The question was at which share of Cd replaced by Hg the formation energy of Cd8Te6SeS (Pmm2) comes to −0.46 eV/atom, within 0.02 eV/atom. I answered it by calculations with r2SCAN in VASP 6.6.1. As it stands, we can compute results at 0, 37.5, 50, 75 and 100 % and at no other settings.

The starting point was 50 %, where the result was −0.39 eV/atom. This value is too high. As one run does not show which way to go, I tried 75 % next, which gave −0.29 eV/atom. On a straight line through the two latest runs, the target falls at about 33 %. The run at 37.5 %, the closest available, gave −0.45 eV/atom. With −0.45 eV/atom at 37.5 %, the target of −0.46 eV/atom is met, after three runs.

I have collected all of these runs in the following table, in chronological order.

| share replaced (%) | formation energy (eV/atom) |
|---|---|
| 50 | −0.39 |
| 75 | −0.29 |
| 37.5 | −0.45 |